At which biaxial strain in the (001) plane does the mean nearest-neighbour distance of Pb6Te3Se2S (C2/m) reach 3.0655 Å, within 0.0020 Å? Calculations with PBEsol in VASP 6.6.1 answer this. Only the settings 0, +1.2, +2.4 and +3.6 % are available for runs.

The first run, at 0 %, gives 3.0532 Å.

It is known that stretching a crystal usually moves its atoms apart. As the value obtained so far is too low, the search moves to +1.2 %, and the result there is 3.0649 Å.

This is within the tolerance of the target, so the search ends after two runs.